Which of 9 crystals of space group Fd-3m has a maximum zone-centre phonon frequency without LO shift of 307.89 cm⁻¹, within 20.00 cm⁻¹? The candidates were calculated one at a time with PBEsol in the unnamed code to answer this. Earlier calculations give the volume per atom of every candidate, and these values are collected in the following table.

| candidate | volume per atom (Å³) |
|---|---|
| Sn2As2O7 | 12.2 |
| Co3S4 | 13.7 |
| Si3N4 | 8.3 |
| In3Te4 | 33.6 |
| Al3Te4 | 27.5 |
| Si2Sb2O7 | 10.5 |
| SnS2 | 23.2 |
| Ga3Te4 | 28.1 |
| AlIn | 21.6 |

Since earlier results for crystals of space group Fd-3m mostly pair a larger volume per atom with a lower maximum zone-centre phonon frequency without LO shift, candidates were chosen with this in mind. The search begins with Sn2As2O7, which gives a maximum zone-centre phonon frequency without LO shift of 742.28 cm⁻¹. To bring the value down, the search moves to a larger volume per atom and takes Al3Te4 (27.5 Å³), which gives 310.89 cm⁻¹. The value is close enough to 307.89 cm⁻¹ to identify this crystal as the one sought, after two runs.